### Setting the biaxial strain in the (001) plane to reach a chosen density in AgF (rock salt)

The task is to set the biaxial strain in the (001) plane so that the density of AgF (rock salt) is 6.63 g/cm³, give or take 0.01 g/cm³. We use PBE calculations in GPAW 26.7.0. Only the following settings are possible for the runs: 0, +0.75, +1.5 and +2.25 %.

The first result, at 0 %, is 6.65 g/cm³.

The value so far is too high. We know that stretching a crystal usually lowers its density. So the next run used +0.75 %. It gave 6.63 g/cm³. This result is within the tolerance. The search took two runs in total.